**Finding the biaxial strain in the (0001) plane that gives ZrTe (WC type) the wanted density**

My target is a density of 7.60 g/cm³ for ZrTe (WC type), with a tolerance of 0.01 g/cm³. I vary the biaxial strain in the (0001) plane and calculate each setting with MACE-MPA-0 in MACE. I can only run calculations at the following settings: -0.75, 0, +0.75 and +1.5 %.

I started at 0 %, which gives 7.75 g/cm³. The value so far was too high. Since stretching a crystal usually lowers its density, I moved to +1.5 %, on the side this points to, and obtained 7.61 g/cm³. That is close enough to the target of 7.60 g/cm³, and the search ends here.